## Finding the share of S replaced by Te that gives In2S3 (Imm2) the wanted lattice parameter b

Target for In2S3 (Imm2): a lattice parameter b of 12.246 Å, within 0.070 Å. I change the share of S replaced by Te and calculate each setting with PBEsol in the unnamed code. The settings open to me are 0, 33.3, 50, 83.3 and 100 %, and nothing else.

First setting tried: 83.3 %. Result: 12.826 Å. Too high. With a single point I cannot tell the direction, so I tried 33.3 % as well and got 12.034 Å. The last two runs, joined by a straight line, point to about 47 %. The closest I can take is 50 %, which gives 12.391 Å. End of search, no setting found. The results for the neighbouring settings 33.3 % and 50 % bracket 12.246 Å, yet both miss the tolerance. Best is 50 %, giving 12.391 Å. By linear interpolation the target would sit near 43 %.